**Finding the strain along [0001] under uniaxial stress that gives ZrTe (WC type) the wanted transverse strain**

At which strain along [0001] under uniaxial stress does the transverse strain of ZrTe (WC type) reach -0.52 %, within 0.10 %? I ran PBE calculations in GPAW to find out. The runs are limited to the following settings: -2.4, -1.2, +1.2 and +2.4 %.

Starting point -2.4 %, result 1.05 %. A crystal that is stretched in one direction usually shrinks across it. Given that the value is too high, -1.2 % is the sensible next setting, and it gives 0.52 %. A linear estimate gives about +1.2 %. The closest available setting is +1.2 %, with -0.50 %. Good enough. The search ends here, after three runs in total.

Below is the full list of runs, in the order I made them.

| strain (%) | transverse strain (%) |
|---|---|
| -2.4 | 1.05 |
| -1.2 | 0.52 |
| 1.2 | -0.50 |